### Searching films with (11-20) faces for a target electron affinity

This section identifies which of 15 films with (11-20) faces has an electron affinity of 3.341 eV, within 0.060 eV. We calculated candidates one by one with HSE03 in VASP 6.6.1. Before these calculations, the structures were relaxed with PBEsol.

For each candidate, the band gap is known from earlier calculations, as shown in the following table.

| candidate | crystal structure | film | band gap (eV) |
|---|---|---|---|
| Tl3IBr2(11-20) | P-6m2 | 9.1 Å | 2.861 |
| SrCaAl4Si4(11-20) | – | 8 Å, Ca at the surface | 0.825 |
| Mg2BrCl3(11-20) | P-6m2 | 6.5 Å | 4.077 |
| B2PN(11-20) | R3m | 7.2 Å | 0.826 |
| Pb5TeSe2S2(11-20) | R-3m | 4.3 Å | 1.862 |
| GaInAs2(11-20) | R3m | 10.4 Å | 1.203 |
| CdHgSeS(11-20) | R3m | 8.5 Å | 1.698 |
| ScAlInN3(11-20) | P3m1 | 9.4 Å | 1.081 |
| CdZnS2(11-20) | P3m1 | 5.9 Å | 3.191 |
| CdTe(11-20) | wurtzite | 9.2 Å | 2.297 |
| Ge2SnSe2S(11-20) | P3m1 | 4.0 Å | 1.422 |
| Cd2TeS(11-20) | – | 8 Å, Te at the surface | 2.577 |
| Be3Si3AsP5(11-20) | – | 11 Å, As at the surface | 0.651 |
| ZnHgSe2(11-20) | P3m1 | 8.3 Å | 1.928 |
| LiScS2(11-20) | P-6m2 | 17.4 Å | 2.024 |

The choice of candidates followed a trend from earlier results for films with (11-20) faces. In these, the electron affinity mostly falls as the band gap rises. CdHgSeS(11-20) was calculated first. It gives 4.356 eV. To lower the result, we chose CdZnS2(11-20), whose band gap is larger (3.191 eV). This gives 3.437 eV. The value is too high. The next candidate, Mg2BrCl3(11-20), has a larger band gap of 4.077 eV and gives 3.317 eV. The result is within the tolerance, so the search ends with this crystal after three runs.